To find which of 8 films with (100) faces reaches an electron affinity of 2.697 eV (within 0.040 eV), candidates were run one by one with PBE0 in the unnamed plane-wave code. The crystal structures had been relaxed with r2SCAN before these calculations.

The table below lists the band gap of each candidate, taken from earlier calculations.

| candidate | crystal structure | film | band gap (eV) |
|---|---|---|---|
| GaAlN2(100) | P-4m2 | 11.0 Å | 4.016 |
| Sr2GaSbO6(100) | I4/m | 11.0 Å | 3.323 |
| SrBiClO2(100) | Cmcm | 11.4 Å | 3.582 |
| Ga2In3As5(100) | Imm2 | 4.2 Å | 2.842 |
| In3AsP2(100) | Imm2 | 4.2 Å | 3.081 |
| ZrSO(100) | P4/nmm | 10.7 Å | 3.111 |
| FeAs2(100) | Pnnm | 7.9 Å | 0.418 |
| MgCdHg3S5(100) | Imm2 | 8.3 Å | 2.700 |

Within films with (100) faces, the band gap and the electron affinity have tended to move in opposite directions: those with a larger band gap mostly have a smaller electron affinity. This informs the choice. The first candidate is In3AsP2(100), and its electron affinity comes out as 2.994 eV. With the result too high, the search moves to SrBiClO2(100), whose band gap is 3.582 eV, a larger value. It yields 3.627 eV. SrBiClO2(100) goes against the rule of thumb, showing that band gap does not fully determine the result. Further candidates follow. With the result too high, the search moves to GaAlN2(100), whose band gap is 4.016 eV, a larger value. It yields 2.704 eV. Target of 2.697 eV met. This crystal is the one the search was after.